**Which share of S replaced by Te gives CuInS2 (I-42d) the wanted lattice parameter a**

At which share of S replaced by Te does the lattice parameter a of CuInS2 (I-42d) reach 6.08 Å, within 0.04 Å? This is answered with HSE06 calculations in VASP 6.6.1. The accessible settings are limited to 0, 25, 50, 75 and 100 %, and no intermediate values can be run.

A first run at 25 % yields 5.72 Å. A second run at 75 % is needed, as the value is too low and one point does not show the direction. It gives 6.07 Å. The target of 6.08 Å is met at 75 %, with 6.07 Å, after two runs.